## A worked search through crystals of space group I-42m for a given effective hole mass

Among 10 crystals of space group I-42m, the one with an effective hole mass of 0.534 mₑ is to be found, to within 0.040 mₑ. The candidates are calculated one at a time in CP2K 2026.2 with PBE. Earlier calculations have provided the band gap of all candidates. They are collected in the following table.

\begin{tabular}{lr}
\hline
candidate & band gap (eV) \\
\hline
KLaZr2O6 & 3.51 \\
TlAg2AsO4 & 1.59 \\
Li3PSe4 & 1.79 \\
Mg4TeSe2S & 2.16 \\
Li3PTe4 & 0.83 \\
CrBi2O6 & 2.36 \\
Zr2HfTiO8 & 3.35 \\
Zr2HfTiS8 & 0.69 \\
Zr3HfS8 & 0.95 \\
Zr2HfSnO8 & 3.57 \\
\hline
\end{tabular}

Earlier results for crystals of space group I-42m show that those with a larger band gap mostly have a larger effective hole mass. This is used to guide the choice of the next candidate.

The search is started with Zr2HfTiO8. Its effective hole mass comes out as 1.651 mₑ. A smaller band gap should bring the value down, so TlAg2AsO4 is chosen, with 1.59 eV. Its result is 1.390 mₑ. This result is too high, so a crystal with a smaller band gap is chosen next: Zr2HfTiS8, whose band gap is 0.69 eV. It gives 0.548 mₑ. Since the result is close enough to the target, 0.534 mₑ, this crystal is taken as the answer.